To find the strain along [0001] under uniaxial stress that brings the volume per atom of CaMg2Bi2 (P-3m1) to 30.4 Å³ (tolerance 0.1 Å³), we ran a series of r2SCAN calculations in VASP. Only the settings -1.5, 0, +1.5 and +3 % are accessible in the present set of runs.

The first run, at 0 %, gives 30.1 Å³. At this stage the result was too low. It is known that stretching a crystal usually gives it more volume, so +3 % was chosen next, giving 30.7 Å³. A straight line through the last two runs reaches the target at about +1.5 %. The nearest available setting, +1.5 %, gives 30.4 Å³. The result agrees with the target of 30.4 Å³ within the tolerance, so the search stopped here.